The question: at which biaxial strain in the (10-10) plane does the in-plane stress of NbMoN2 (P-3m1) reach -15.3 GPa, within 2.0 GPa? Calculations with PBE in the unnamed plane-wave code answer it. Runs are available only at -2.4, -1.2, +1.2 and +2.4 %.

First run: at -1.2 %, the result is -8.3 GPa. So far the value is too high. We know that more stretching needs more tensile stress. The search therefore moves to -2.4 %. The result is -16.4 GPa. The target was -15.3 GPa. This result lies within the tolerance, so we stop after two runs.